### Progress on adjusting strain along [111] under uniaxial stress to bring the uniaxial stress of YPtBi (half-Heusler) to a target value

For YPtBi (half-Heusler), the task is to tune the strain along [111] under uniaxial stress until the uniaxial stress is -2.16 GPa, within 0.20 GPa. Each setting is calculated with PBE in VASP. The available settings are -2, -1, +1 and +2 %, and any answer must come from this list.

A first run at +2 % yields 2.03 GPa.

Our current value was too high. Physics helps here: more stretching needs more tensile stress. That fixes the side of the next setting, +1 %, and the run there gave 1.00 GPa.

Taking a straight line through the last two runs, we expect the target near -2.1 %. The run at -2 %, the nearest setting available, gives -2.17 GPa.

This result is inside the tolerance, so the search is complete.